At which share of Zr replaced by Hf does the Debye temperature of ZrN (rock salt) reach 677.7 K, within 8.0 K? You answer this with r2SCAN calculations in VASP 6.6.1. For this task, you pick your runs from 0, 25, 50, 75 and 100 % and from nothing else.

Run one uses 50 % and returns 577.6 K. The value is below the target. A single run gives no direction, so you try 100 % next and get 514.6 K.

Since the result moved away from the target, you go the other way to 0 %. The result is 676.5 K. This lies within the tolerance, so the search stops.